Among 12 crystals of space group P6_422, the one sought has a minimum direct gap of 1.418 eV, allowing 0.200 eV. Its minimum direct gap is obtained candidate by candidate with PBE in VASP.

From earlier calculations, the mean nearest-neighbour distance of every candidate is already known:

```
candidate  mean nearest-neighbour distance (Å)
GeO2                                    1.7505
ZnTe                                    2.7164
HfO2                                    1.9501
ZnO                                     2.0347
ZnSe                                    2.5232
CrSi2                                   2.4717
SiO2                                    1.6229
ZnS                                     2.3965
MgTe                                    2.8438
SnO2                                    1.9495
BSbO4                                   1.5453
TiO2                                    1.8236
```

Among crystals of space group P6_422, a larger mean nearest-neighbour distance has mostly gone with a smaller minimum direct gap in earlier results, and the search uses this to choose.

A first calculation, for SiO2, yields 5.728 eV. Too high a value calls for a larger mean nearest-neighbour distance. The candidate ZnTe, with 2.7164 Å, is calculated next and gives 0.271 eV. On a straight line through the previous two results, the target falls at a mean nearest-neighbour distance of about 2.4866 Å. Next is CrSi2 (2.4717 Å), giving 0.523 eV. The value is below the target. A candidate with a smaller mean nearest-neighbour distance, ZnS at 2.3965 Å, gives 1.538 eV. The search ends here, since this crystal meets the target of 1.418 eV.